**The volume per atom of LiNbO3 (R-3c) as a function of pressure, with a search for a target value**

For LiNbO3 (R-3c), I want the pressure that puts the volume per atom at 10.72 Å³, within 0.05 Å³. The runs use PBE in CP2K 2026.2. The available settings are 0, 4, 8 and 16 GPa, and I have no runs between them.

I start at 8 GPa, which gives 10.48 Å³. So far the result is too low, and pressure lowers the volume per atom. I therefore tried 0 GPa next and got 11.01 Å³. A linear estimate from the last two runs puts the target near 4.4 GPa, so I run at 4 GPa, the closest available setting. It gives 10.73 Å³. This is within the tolerance, so I stopped after three runs.